Which of the crystals with the half-Heusler structure has the maximum zone-centre phonon frequency without LO shift I want?

Using PET-OMat-S in UPET, I searched 12 crystals with the half-Heusler structure for a maximum zone-centre phonon frequency without LO shift of 143.75 cm⁻¹, within 5.00 cm⁻¹, one calculation at a time.

Each candidate's mean atomic mass was available before the search:

```
candidate  mean atomic mass (u)
LaPtSb                    151.9
MnPtSb                    123.9
PbHF                       75.7
MgAuSb                    114.3
AlCuIr                     94.2
MgCuSb                     69.9
CdCuSb                     99.2
MgAgSb                     84.6
VWSi                       87.6
PdMoSi                     76.8
NiCuPt                    105.8
NiMoSi                     60.9
```

In earlier results for crystals with the half-Heusler structure, a higher mean atomic mass is mostly paired with a lower maximum zone-centre phonon frequency without LO shift. I used that pattern to decide which candidate to try.

I began with PbHF and got 551.28 cm⁻¹. The value is too high, so the next candidate has a higher mean atomic mass: LaPtSb, at 151.9 u, giving 146.53 cm⁻¹. This is the crystal I was looking for, and the search ends after two runs.